The question is which of 11 crystals that contain manganese reaches a maximum lasting d-shell moment of 3.34 μB to within 0.09 μB. Candidates are calculated one after another with PBEsol+DMFT in w2dynamics 1.1.5 on the bands of Quantum ESPRESSO 7.5. Geometries were taken from a prior relaxation with PBEsol. DMFT describes the paramagnet at 600 K. The maximum instantaneous d-shell moment of each candidate is known from earlier calculations and is listed below.

| candidate | max. instantaneous moment of a d shell (μB) |
|---|---|
| MnCoF6 (R-3) | 3.08 |
| MnGa4 (Im-3m) | 1.98 |
| Mn3Fe (Fm-3m) | 2.50 |
| MnIr3 (Cu3Au type) | 2.60 |
| MgMn2Co (F-43m) | 3.43 |
| Mn3Ga (Cu3Au type) | 2.60 |
| MnB (Cmcm) | 2.15 |
| MnCd2 (P4/mmm) | 3.50 |
| MnCo (CsCl type) | 3.39 |
| MnZn2 (P4/mmm) | 3.03 |
| MnNi5 (Cmmm) | 3.57 |

Earlier work on crystals that contain manganese shows that a larger maximum instantaneous d-shell moment is mostly found together with a larger maximum lasting d-shell moment, and this is used to direct the search. Candidate 1: Mn3Fe. Result: 1.60 μB. The result falls short of the target. The next candidate therefore has a larger maximum instantaneous d-shell moment: MnCd2 (3.50 μB), which gives 3.36 μB. The crystal sought has thus been found, and the search is complete.